Picking one of the crystals that contain carbon by its longitudinal speed of sound

Among 13 crystals that contain carbon, one with a longitudinal speed of sound of 9.2 km/s is wanted. Results within 0.1 km/s count as a match. The longitudinal speed of sound comes from PBEsol calculations in CP2K, done for one candidate after another.

Each candidate has a known mean atomic mass. These values are given below.

| candidate | structure | mean atomic mass (u) |
|---|---|---|
| SiC | zinc blende | 20.05 |
| TiWC2 | Pmm2 | 63.93 |
| HfTiC2 | P4/mmm | 62.59 |
| Si4Ge3C | P-43m | 42.78 |
| Ti6AlSnC2 | Fm-3m | 45.69 |
| GeC | zinc blende | 42.32 |
| Ti3AlC | Pm-3m | 36.52 |
| GeSnC6 | P-42m | 32.93 |
| TaC | NiAs type | 96.48 |
| Si4GeC3 | P-43m | 27.63 |
| MoSiC2 | P3m1 | 37.01 |
| CaHgC2O6 | R-3 | 36.07 |
| TiC | zinc blende | 29.94 |

Earlier results for crystals that contain carbon show a trend. Those with a higher mean atomic mass mostly have a lower longitudinal speed of sound. We use this to guide the choice.

For the first run, I chose SiC. Its calculated longitudinal speed of sound is 12.1 km/s.

This is too high. The next choice is Ti6AlSnC2, which has a higher mean atomic mass of 45.69 u. Its result is 7.1 km/s.

From the last two results, a straight line points to a mean atomic mass near 34.92 u. Among those left, CaHgC2O6 has the closest value, 36.07 u. The calculation gives 4.8 km/s.

The result for CaHgC2O6 moved away from the target, against the rule of thumb. So the mean atomic mass is not all that counts. The search continues. Since the value is too low, the search moves to a lower mean atomic mass. The next candidate is TiC, with 29.94 u. It gives 7.6 km/s.

Following a linear estimate, the target should lie at a mean atomic mass of about 26.44 u. No remaining crystal is closer to this than Si4GeC3, at 27.63 u. Its result is 9.1 km/s.

This crystal meets the target. No further candidates need to be checked.